For GeSn2C (P-4m2), the in-plane stress should reach 2.1 GPa, within 0.2 GPa. The biaxial strain in the (001) plane needed is found with PBE in GPAW. The choice is limited to -2, -1, +1 and +2 %, since runs are possible only there.

At -2 %, the first run gives -2.2 GPa. +1 % comes next and gives 1.0 GPa. It was chosen because the value so far is too low and more stretching needs more tensile stress. Through the last two results, a straight line meets the target at about +2.0 %, so the next run is at +2 %. It gives 2.0 GPa. That lies close enough to the target of 2.1 GPa, and the search stops here.